Aim: find the strain along [001] under uniaxial stress at which V2ZnO6 (C2/m) has a band gap of 4.01 eV, within 0.01 eV, using HSE12 in VASP. Relaxation of the structures was done earlier with r2SCAN, not with the method used here. Settings are limited to -2, -1, 0, +1 and +2 %.

Starting at -1 % gives 4.04 eV. Too high. One run gives no direction, so the second is at -2 %, giving 3.99 eV. The results for -2 % and -1 % lie on either side of the target 4.01 eV, but neither is within tolerance. The closest is -2 % at 3.99 eV. A straight line between the two results reaches the target at about -1.6 %.